At which biaxial strain in the (0001) plane does the volume per atom of Ta3AlC2 (P6_3/mmc) reach 12.827 Å³, within 0.020 Å³? Calculations with PET-OMAD-S in UPET answer this. The accessible settings are limited to -2.25, -1.5, -0.75 and 0 %.

Starting at −2.25 % gives 12.707 Å³.

Because stretching a crystal usually gives it more volume, a value that is too low calls for a move to −0.75 %. That setting gives 12.958 Å³.

The last two runs, joined by a straight line, reach the target at about −1.53 %. The run at −1.5 %, the nearest setting, yields 12.835 Å³.

The result is within the tolerance, so the search stops here, after three runs.